## Screening crystals of space group I-4m2 for a target band gap

One of 11 crystals of space group I-4m2 is wanted with a band gap of 3.131 eV, within 0.100 eV. Candidates are calculated one at a time with LAK, using VASP.

Previous calculations supply the starting point here, namely the formation energy of each candidate:

```
candidate,formation energy (eV/atom)
GeSn,0.43
AlSb2As3,0.08
HfTiSi2O8,-3.32
ThHfSi2O8,-3.57
MnPdSb,-0.40
In5AsP4,-0.46
In3As2P,-0.46
Zn3SeS2,-1.04
MnAuSb,-0.18
GeSb2S4,-0.10
NbVBi2O8,-2.21
```

Earlier results for crystals of space group I-4m2 offer a useful guide: among them, a higher formation energy mostly goes with a smaller band gap. That pattern shapes the choice of which candidate to try.

1. For In3As2P, the first crystal tried, the result is 0.574 eV.
2. The result falls short, which calls for a crystal with a lower formation energy. The choice falls on NbVBi2O8, at -2.21 eV/atom, and the calculation gives 3.181 eV.

The result sits close enough to the target to settle the matter, and the search ends with this crystal after two runs.